AlGaIn3Sb5 (Cm): finding the strain along [100] under uniaxial stress that gives a chosen mean nearest-neighbour distance

The aim here is to find the strain along [100] under uniaxial stress that gives AlGaIn3Sb5 (Cm) a mean nearest-neighbour distance of 2.7578 Å, within 0.0005 Å. I ran the calculations with PBE in VASP. Runs can be done at 0, +0.5, +1 and +1.5 % and at no other setting.

The first run, at +0.5 %, gave 2.7516 Å. At this point the result was too low. It is known that stretching a crystal usually moves its atoms apart, and that told me which side to search on. The next setting was +1 %, with a result of 2.7547 Å. The last two runs put the target at about +1.50 % on a straight line. At +1.5 %, the nearest available setting, I got 2.7577 Å. Since this lies within the tolerance, no further runs were needed. The search took three runs in total.

For reference, here are all of these runs in the order they were carried out.

```
strain (%)  mean nearest-neighbour distance (Å)
0.5                                      2.7516
1                                        2.7547
1.5                                      2.7577
```